Finding the biaxial strain in the (001) plane that gives Cu2B2SeS3 (C2) a chosen band gap

Which biaxial strain in the (001) plane yields a band gap of 1.638 eV (within 0.005 eV) for Cu2B2SeS3 (C2)? We answer with PBEsol+D3(BJ) calculations in GPAW. The calculations start from structures already relaxed with r2SCAN. Only -2, -1, 0, +1 and +2 % are available as settings for the runs.

At -2 %, the first calculation yields 1.606 eV. Since the first run sits at the end of the range and falls short, the next step goes the only way left. We try -1 % and obtain 1.640 eV. The result meets the target 1.638 eV within the tolerance, and we stop here after two runs.